This search looks for the share of In replaced by Al at which the volume per atom of In2PO5 (P-1) equals 9.9 Å³, with a tolerance of 0.1 Å³. The calculations are done with SevenNet-l3i5+D3(BJ) in SevenNet 0.13.0. Runs can be performed at 0, 25, 50, 75 and 100 % and at no other settings.

Starting at 25 %, the calculation returns 12.6 Å³. The result lies above the target. To learn which way to move, a second run is made at 0 %. It gives 12.7 Å³. The result went the wrong way, so the next setting, 50 %, lies on the other side. It gives 11.8 Å³. The value moved toward the target without reaching it, so the search continues to 100 %. There the result is 9.9 Å³. This is within the tolerance, and the search ends.